**The gap between filled and empty levels of point defects in crystals that contain silicon and the choice of a candidate**

Calculations with r2SCAN+SOC in the unnamed code are made for one candidate after another, to find which of 8 point defects in crystals that contain silicon has a gap between filled and empty levels of 3.9 eV within 0.2 eV. The table below lists the distance to the site's neighbours for each candidate, taken from earlier calculations.

| candidate | crystal structure | defect | mean distance to neighbours (Å) |
|---|---|---|---|
| SiO2 | P3_221 | Se-doped, cell of 27 atoms | 2.241 |
| SiC | R3m | Bi-doped, cell of 40 atoms | 2.159 |
| In2Si2O7 | C2/m | Sb-doped, cell of 55 atoms | 2.280 |
| Zn2Si2As3P | C2 | Te-doped, cell of 32 atoms | 2.625 |
| WSi2 | P6_222 | 5.56% S | 2.645 |
| BeAg2SiS4 | I-4 | In-doped, cell of 40 atoms | 2.443 |
| Ba3SiO5 | I4/mcm | S-doped, cell of 36 atoms | 2.103 |
| CaLi2SiO4 | I-42m | Ge-doped, cell of 32 atoms | 1.753 |

Earlier results for point defects in crystals that contain silicon show that those with a larger distance to the site's neighbours mostly have a smaller gap between filled and empty levels. This guides the choice of candidates. Starting with Te-doped Zn2Si2As3P, the result is 0.0 eV. The result falls short of the target, so the search turns to a smaller distance to the site's neighbours. With Bi-doped SiC, whose distance to the site's neighbours is 2.159 Å, the value is 0.0 eV. This is too low, so a crystal with a smaller distance to the site's neighbours is taken next: Ge-doped CaLi2SiO4, whose distance to the site's neighbours is 1.753 Å. It gives 5.8 eV. Since the result is too high, S-doped Ba3SiO5 is chosen next for its larger distance to the site's neighbours of 2.103 Å. The result is 3.9 eV. This crystal fulfils the requirement. No further candidates are examined.